**Change in volume per atom among manganese-doped crystals that contain selenium**

The aim is to identify, among 10 manganese-doped crystals that contain selenium, a crystal whose change in volume per atom is −0.6 % within 0.1 %. Calculations with MACE-MPA-0 in MACE 0.3.16 are performed on one candidate at a time. The distances to the site's neighbours of the candidates are known from previous calculations and are given below.

| candidate | crystal structure | defect | mean distance to neighbours (Å) |
|---|---|---|---|
| Cu3AsSe4 | I-42m | Mn-doped, cell of 32 atoms | 2.45 |
| Hg2TeSe | P3m1 | Mn-doped, cell of 36 atoms | 2.69 |
| Ti3SeS2 | P-6m2 | Mn-doped, cell of 24 atoms | 2.58 |
| Rh3Pb2Se2 | R-3m | Mn-doped, cell of 28 atoms | 2.88 |
| Li2ZnSeO | P4/mmm | Mn-doped, cell of 40 atoms | 2.03 |
| GaAgSe2 | I-42d | Mn-doped, cell of 32 atoms | 2.59 |
| Na4Ag4Te2SeS | I4mm | Mn-doped, cell of 24 atoms | 3.03 |
| ZnCdSeS | Pmm2 | Mn-doped, +0.75% biaxial strain in the (100) plane, cell of 32 atoms | 2.48 |
| Cu2ZnSnSe4 | I-42m | Mn-doped, cell of 32 atoms | 2.53 |
| SrYCuSe3 | Cmcm | Mn-doped, cell of 36 atoms | 2.52 |

Among manganese-doped crystals that contain selenium, previous calculations indicate that a larger distance to the site's neighbours generally accompanies a smaller change in volume per atom. The search is directed accordingly.

The initial candidate, Mn-doped Ti3SeS2, gives a value of 0.7 %.

As the result is too high, Mn-doped Rh3Pb2Se2 is chosen next, its distance to the site's neighbours of 2.88 Å being larger. It produces −1.5 %.

Joining the last two results by a straight line indicates a distance to the site's neighbours of roughly 2.76 Å for the target. The nearest remaining candidate is Mn-doped Hg2TeSe (2.69 Å), which gives −0.8 %.

According to a straight line through the two most recent results, the target corresponds to a distance to the site's neighbours of about 2.64 Å. The candidate closest to this value is Mn-doped GaAgSe2, with 2.59 Å, and it produces −0.6 %.

Accordingly, this is the crystal sought, and no further candidates need to be examined.